Calculations with PET-OMAD-S in UPET serve to determine the biaxial strain in the (001) plane at which Cd2HgTe3 (I-4m2) reaches a volume per atom of 34.242 Å³, within 0.030 Å³. The accessible settings are limited to -2.4, -1.6, -0.8 and 0 %, and no intermediate values can be run.

At 0 %, the first run gives 34.385 Å³. Physically, stretching a crystal usually gives it more volume. The value so far being too high, the next run uses -0.8 % and produces 34.231 Å³. Here the result falls within the tolerance, which concludes the search.